# TaRu (P4/mmm): solving for the biaxial strain in the (001) plane that yields a given density

The question here is at which biaxial strain in the (001) plane the density of TaRu (P4/mmm) reaches 14.86 g/cm³, within 0.02 g/cm³. We answer it with PBE calculations in ABINIT 10.8.3. Only the following settings are available for runs: -2, -1, 0, +1 and +2 %.

We start at 0 % and get 14.64 g/cm³. Running -1 % next gives 14.74 g/cm³. This setting was chosen because the value was too low and stretching a crystal usually lowers its density.

Drawing a straight line through the last two points puts the target near -2.2 %. We run at -2 %, the closest setting we can use, and get 14.86 g/cm³. This meets the target within the tolerance. The search took three runs in total.

The runs described above are collected below in the order they were made.

| strain (%) | density (g/cm³) |
|---|---|
| 0 | 14.64 |
| -1 | 14.74 |
| -2 | 14.86 |